# Finding a crystal of a chosen Young's modulus among crystals that contain oxygen

Sought: which of 14 crystals that contain oxygen has a Young's modulus of 60 GPa, within 8 GPa. The Young's modulus is calculated with SevenNet-0 in SevenNet, one candidate at a time.

Values of volume per atom from earlier calculations are given for each candidate in the table below.

| candidate | volume per atom (Å³) |
|---|---|
| SiGeSn2O8 (Cmm2) | 10.655 |
| La2AlGaO6 (R-3) | 11.660 |
| Ta2NbMoO8 (P-1) | 12.387 |
| Na2V3MnO8 (R3) | 11.946 |
| Ba3SeO2 (P-3m1) | 26.413 |
| La2AlBiO6 (R-3) | 14.250 |
| ScPb2SbO6 (Fm-3m) | 13.712 |
| IrRu2MoO8 (Pmmm) | 11.171 |
| CuSn2O3 (Cmm2) | 17.892 |
| ScAlGa4In2O12 (P1) | 11.957 |
| Na4Ta3NbO12 (Im-3m) | 12.693 |
| SnTeO4 (Cmmm) | 13.646 |
| PrYO2F2 (R3m) | 14.588 |
| CaOsSeO2 (P4/mmm) | 16.137 |

The choice was guided by earlier results for crystals that contain oxygen: where the volume per atom is larger, the Young's modulus is mostly lower.

The first candidate is IrRu2MoO8, with a Young's modulus of 170 GPa. The value lies above the target. A larger volume per atom is therefore sought, and CuSn2O3, at 17.892 Å³, gives 29 GPa. Linear estimate: a volume per atom of about 16.414 Å³. Nearest remaining candidate: CaOsSeO2, at 16.137 Å³. Result: 60 GPa. This crystal is the one sought, and the search ends.